## Which biaxial strain in the (0001) plane gives Mo6SbS8 (R-3) the wanted density

The target is a density of 5.449 g/cm³ for Mo6SbS8 (R-3), within 0.020 g/cm³, and the setting to find is the biaxial strain in the (0001) plane. The runs used CHGNet 0.3.0 in the chgnet package. The available settings for runs are 0, +1.5, +3 and +4.5 %, and no others.

The first setting is 0 %. The result is 5.582 g/cm³. The value so far is too high. Since stretching a crystal usually lowers its density, the next run was +1.5 %, which gave 5.450 g/cm³. That is within the tolerance of the target, so the search ends here.